Among 14 films that contain magnesium, the aim is one with an electron affinity of 3.06 eV, within 0.08 eV. Candidates are calculated one after another with r2SCAN in VASP. The geometries come from a prior relaxation with PBEsol. Earlier calculations already give the band gap of every candidate. They are listed below.

| candidate | crystal structure | film | band gap (eV) |
|---|---|---|---|
| Mg5SeS4(11-20) | R3m | 8.1 Å | 3.68 |
| MgZnTe2(11-20) | R3m | 11.0 Å | 2.47 |
| MgSnO2(010) | P2_1/m | 3.5 Å | 2.16 |
| MgTe(10-10) | wurtzite | 15.8 Å | 3.07 |
| MgS(10-10) | P6_3mc | 10.4 Å | 3.06 |
| KMg3Tl2Bi3(100) | – | 7 Å, Tl at the surface | 0.47 |
| Mg2Sn(110) | antifluorite | 11.9 Å | 0.16 |
| MgF2(001) | rutile | 4.6 Å | 6.52 |
| MgZnSeS(11-20) | R3m | 8.0 Å | 3.03 |
| La2MgHfO6(11-20) | – | 11 Å, O at the surface | 4.32 |
| MgSiN2(010) | Pna2_1 | 12.9 Å | 3.53 |
| Mg2HgSi3N6(110) | – | 10 Å, Hg at the surface | 2.49 |
| Mg3TeSeS(11-20) | P3m1 | 10.6 Å | 2.75 |
| LiMgSb(110) | half-Heusler | 6.7 Å | 0.53 |

In earlier results for films that contain magnesium, the electron affinity was mostly smaller where the band gap was larger. I took this as the guide for the search.

I started with MgZnTe2(11-20). Its electron affinity comes out as 3.26 eV. Since the value is too high, the next choice is MgZnSeS(11-20), whose band gap is larger at 3.03 eV. The result is 3.26 eV. Too high. I moved to a larger band gap with MgSiN2(010) (3.53 eV), which gives 2.18 eV. The linear estimate from the last two results is a band gap of about 3.12 eV. The closest remaining candidate is MgTe(10-10), at 3.07 eV, giving 3.07 eV. So this crystal is the one that was wanted, and no further candidates need to be checked.